Runs with PBEsol in VASP were used to locate the biaxial strain in the (11-20) plane at which the Fermi velocity of CoCu3 (R-3m) equals 4.16 ×10⁵ m/s to within 0.01 ×10⁵ m/s. We can run the calculations at -4.5, -3, -1.5 and 0 % and at no other setting.

The first run is at -1.5 % and gives 4.19 ×10⁵ m/s. Too high, and one result says nothing about the direction. The next run, at -3 %, gives 4.16 ×10⁵ m/s. This is close enough to 4.16 ×10⁵ m/s, and the search ends after two runs.